### Finding a crystal with a given surface energy among films with (100) faces that contain tin

The aim of this search is to find which of 9 films with (100) faces that contain tin has a surface energy of 0.794 J/m², within 0.040 J/m². The surface energy is calculated with MACE-MPA-0 in MACE for one candidate at a time. Earlier calculations provide the mean nearest-neighbour distance of each candidate, and the table below summarises them.

| candidate | crystal structure | film | mean nearest-neighbour distance (Å) |
|---|---|---|---|
| Ni2CuSn(100) | Ama2 | 8.6 Å | 2.5562 |
| Ni3Sn(100) | Pmmn | 6.4 Å | 2.5524 |
| CuAg2Sn(100) | Pmn2_1 | 6.9 Å | 2.8260 |
| Ca2SnO4(100) | Pbam | 11.5 Å | 2.1551 |
| MgSn(100) | Pmmn | 5.3 Å | 2.9767 |
| CuAuSn(100) | I4/mmm | 6.1 Å | 2.7102 |
| SnO2(100) | rutile | 7.2 Å | 2.0505 |
| SnSb(100) | I-4m2 | 6.0 Å | 3.0791 |
| Cu3Sn(100) | Pmmn | 8.7 Å | 2.6531 |

For films with (100) faces that contain tin, it is known from earlier results that the mean nearest-neighbour distance and the surface energy mostly move in opposite directions: those with a larger mean nearest-neighbour distance tend to have a lower surface energy. This served as a guide in choosing.

Starting with CuAg2Sn(100), the calculated surface energy is 0.608 J/m². Since the result lies below the target, the next candidate should have a smaller mean nearest-neighbour distance. This is CuAuSn(100), with 2.7102 Å, and its calculation gives 0.669 J/m². By a linear estimate from the last two runs, the target lies at a mean nearest-neighbour distance of about 2.4729 Å. The calculation for the nearest remaining candidate, Ni3Sn(100) with 2.5524 Å, gives 1.488 J/m². The last two results define a straight line that reaches the target at a mean nearest-neighbour distance of about 2.6861 Å. Of the candidates not yet calculated, Cu3Sn(100) (2.6531 Å) is closest, and its result is 0.802 J/m². With this result the search is complete: this crystal is the one that was looked for, and it took four runs to find it.